Task: find the strain along [110] under uniaxial stress that brings the volume per atom of AlFe3H (Pm-3m) to 9.704 Å³ (tolerance 0.005 Å³). Method: MACE-MPA-0, program: MACE. The set of settings for which results can be obtained is limited to -2.4, -1.6, -0.8 and 0 %.

The first run, at 0 %, gives 9.811 Å³. The value so far is too high. Since stretching a crystal usually gives it more volume, the next run uses −0.8 %. It gives 9.775 Å³. Fitting a straight line to the last two runs gives roughly −2.38 %. The closest setting is −2.4 %, where the value is 9.707 Å³. The deviation from the target 9.704 Å³ is within the tolerance. The search ends here.